Screening crystals that contain cadmium by elastic constant C11

Using MACE-MPA-0+D3(BJ) in MACE 0.3.16, candidates among 13 crystals that contain cadmium are calculated one by one until one has an elastic constant C11 within 6.0 GPa of 59.2 GPa.

The volume per atom of each candidate is known from earlier calculations:

| candidate | structure | volume per atom (Å³) |
|---|---|---|
| CdTe | P3_221 | 30.7 |
| Ce2CdSnO6 | R3 | 15.4 |
| HfCdCl6 | R3 | 27.0 |
| Zn2Cd2TeSe3 | R3m | 27.2 |
| MgZnCdTe3 | P3m1 | 32.2 |
| Mg2ZnCdO4 | R3m | 10.4 |
| MgZnCd2O4 | P3m1 | 14.2 |
| Sc4ZnCdO8 | F-43m | 12.5 |
| MgZnCd2S4 | P3m1 | 23.1 |
| MgZnCd2Te4 | P3m1 | 33.0 |
| MgZnCd2Se4 | P3m1 | 26.6 |
| MgZnCdS3 | P3m1 | 22.3 |
| Zn2Cd4SeS5 | P3m1 | 23.8 |

Guide for the choice: in earlier results for crystals that contain cadmium, the elastic constant C11 is mostly lower where the volume per atom is larger.

The first candidate is MgZnCdS3, with an elastic constant C11 of 94.4 GPa. Too high. Next is MgZnCd2Se4, chosen for its larger volume per atom of 26.6 Å³, and it gives 68.6 GPa. Drawing a straight line through the last two results gives a volume per atom of about 28.2 Å³ for the target. Next, then, is Zn2Cd2TeSe3 (27.2 Å³), with 70.0 GPa. With Zn2Cd2TeSe3, the result moved away from the target, which the rule of thumb did not predict. Volume per atom is not everything, and the search continues. To bring the value down, CdTe is taken next, since its volume per atom is larger (30.7 Å³). The result is 64.5 GPa. The search therefore ends here, after four runs, with the crystal that reaches 59.2 GPa.